Which of 15 crystals that contain oxygen reaches a band gap of 2.05 eV, within 0.30 eV? We compute candidates one by one using revPBE+D3(BJ) in Quantum ESPRESSO. The structures come from an earlier relaxation with PBE, a different method from the one used here.

The table below gives the mean atomic mass, known in advance, for each candidate.

```
candidate,structure,mean atomic mass (u)
K4Sb2O5,Amm2,43.6
AlInCdO4,R3m,45.5
CsBe2BO3F2,R32,27.5
KBe2BO3F2,R32,17.1
SnO2,C2/c,50.2
Lu2O3,R-3c,79.6
AlGa3Au4O8,P-3m1,72.0
La2SO2,P-3m1,68.4
In2CO,P3m1,64.4
MgZnO2,Cmmm,30.4
CuBiSeO,P4/nmm,91.9
CdSiO3,R32,37.7
NaBe2BO3F2,R32,15.3
MgIn2O4,spinel,45.4
AlGa3Cu4O8,P-3m1,38.6
```

Within crystals that contain oxygen, earlier results show that a higher mean atomic mass mostly means a smaller band gap. The search relies on this rule for these crystals only.

AlGa3Au4O8 goes first, with a band gap of 0.00 eV. Below target, so a lower mean atomic mass is next: SnO2 (50.2 u) gives 1.10 eV. The linear estimate from the last two results points to a mean atomic mass near 31.4 u. The closest remaining candidate is MgZnO2, at 30.4 u. Result: 2.19 eV. This crystal fits 2.05 eV, so the search closes after three runs.